**Finding the biaxial strain in the (11-20) plane that gives ScBO3 (R-3c) a target in-plane stress**

Which biaxial strain in the (11-20) plane brings the in-plane stress of ScBO3 (R-3c) to 2.7 GPa, within 0.5 GPa? Calculations with CHGNet 0.3.0 in the chgnet package can answer this. Calculations can only be run at the following settings: -2, -1, +1 and +2 %.

At −2 %, the calculation gives −4.7 GPa. At this point the result is too low. It is known that more stretching needs more tensile stress, so the search moves to −1 %. This gives −2.4 GPa.

Drawing a straight line through the two most recent points puts the target near +1.2 %, so the next run is at +1 %, the closest setting available, and it yields 2.4 GPa. With the result inside the tolerance, the search stops at this point.

The full set of runs, in the order in which they were carried out, is given below.

| strain (%) | in-plane stress (GPa) |
|---|---|
| −2 | −4.7 |
| −1 | −2.4 |
| 1 | 2.4 |